The aim is to find the biaxial strain in the (0001) plane at which Si2SnPbC2 (P3m1) has an in-plane stress of 4.6 GPa within 0.5 GPa, using rev-vdW-DF2 calculations in VASP. Runs are available only at -1.5, -0.75, +0.75 and +1.5 %.

We begin at -0.75 % and obtain -2.7 GPa. The current value is too low, and more stretching needs more tensile stress. This points to +0.75 % as the next setting. It gives 2.5 GPa. The last two results, joined by a straight line, point to about +1.36 %. We run the nearest available setting, +1.5 %, and obtain 4.7 GPa. Result: +1.5 %, with 4.7 GPa, meets the target of 4.6 GPa.